We want the biaxial strain in the (0001) plane that brings the mean nearest-neighbour distance of Ga5As4P (R3m) to 2.440 Å, give or take 0.001 Å. Calculations with PBE, run in VASP, are used to find it. Only -1, -0.5, 0, +0.5 and +1 % are on offer as run settings.

First run at +1 %: 2.466 Å. Current result too high. Physically, stretching a crystal usually moves its atoms apart. That points towards +0.5 %, which returns 2.461 Å. A straight line through the last two runs reaches the target at about −1.60 %. The nearest setting available is −1 %, which gives 2.441 Å. Inside the tolerance, so no further runs are needed. Three runs in all.